The question: at which pressure does the lattice parameter a of HfSnO4 (I4_1/a) reach 4.9866 Å, within 0.0040 Å? Calculations with PBEsol in GPAW answer it. Only the settings 0, 4, 8 and 12 GPa are open to us.

The starting point is 0 GPa. There the value is 5.0666 Å. At this point the value is too high. A known fact helps here: pressure usually shortens the lattice parameters. It points the search toward 4 GPa. The value for 4 GPa is 5.0389 Å. Draw a straight line through the last two results. It meets the target near 11.6 GPa. We run the nearest setting, 12 GPa, and get 4.9881 Å. The result is close enough to 4.9866 Å. The search is complete after three runs.

All runs so far are collected below in the order in which they were carried out.

```
pressure (GPa)   a (Å)
0               5.0666
4               5.0389
12              4.9881
```